To find the share of Te replaced by Se that brings the volume per atom of Ti2Te2C (I4/mmm) to 20.367 Å³ (within 0.200 Å³), a series of rev-vdW-DF2 calculations was run in VASP. Only the following settings can be checked: 0, 25, 50, 75 and 100 %.

First, at 0 %: 22.298 Å³. Run one was made at the end of the range and returned too high a value. That leaves settings on one side only. 25 % comes next and gives 21.755 Å³.

The next setting comes from a straight line through the last two runs, which hits the target at roughly 89 %. Nearest available is 100 %, with 19.273 Å³. Drawing a straight line through the last two results puts the target near 67 %. At 75 %, the nearest setting available, the result is 20.263 Å³. That is within tolerance of the target, so the search stops here.